Among 13 crystals that contain tin, the one with a volume per atom of 19.81 Å³, within 0.50 Å³, is sought. Candidates are calculated one after another with r2SCAN, using the unnamed plane-wave code. For each candidate, the mean atomic mass is known in advance. The values are:

<table>
<tr><th>candidate</th><th>structure</th><th>mean atomic mass (u)</th></tr>
<tr><td>Ge3Sn</td><td>P-3m1</td><td>84</td></tr>
<tr><td>GeSnC6</td><td>P-42m</td><td>33</td></tr>
<tr><td>Mg2GeSnAs4</td><td>I-4</td><td>67</td></tr>
<tr><td>GeSnPb2Se4</td><td>P4/mmm</td><td>115</td></tr>
<tr><td>Cd2SnO4</td><td>spinel</td><td>58</td></tr>
<tr><td>Ca6SnBiN2</td><td>Fm-3m</td><td>60</td></tr>
<tr><td>Ge2SnSe3</td><td>P-3m1</td><td>83</td></tr>
<tr><td>Ba2RuSnO6</td><td>P4/mmm</td><td>59</td></tr>
<tr><td>Li2BeSnS4</td><td>I-4</td><td>34</td></tr>
<tr><td>Si6GeSn</td><td>Cm</td><td>45</td></tr>
<tr><td>AlGaIn2Sn8P4</td><td>P-6m2</td><td>87</td></tr>
<tr><td>Sn3N4</td><td>P6_3/m</td><td>59</td></tr>
<tr><td>CdSnO2</td><td>P4mm</td><td>66</td></tr>
</table>

In selecting candidates, use was made of the observation that crystals that contain tin with a higher mean atomic mass mostly have a larger volume per atom, according to earlier results.

Starting with Mg2GeSnAs4, the calculated value is 26.15 Å³. The value exceeds the target. The next candidate therefore has a lower mean atomic mass: Si6GeSn, at 45 u, which gives 21.98 Å³. A linear estimate based on the two most recent results suggests a mean atomic mass near 34 u. Calculated next is Li2BeSnS4, the nearest remaining at 34 u, giving 19.72 Å³. Its value lies within the tolerance, and it is thus the crystal sought.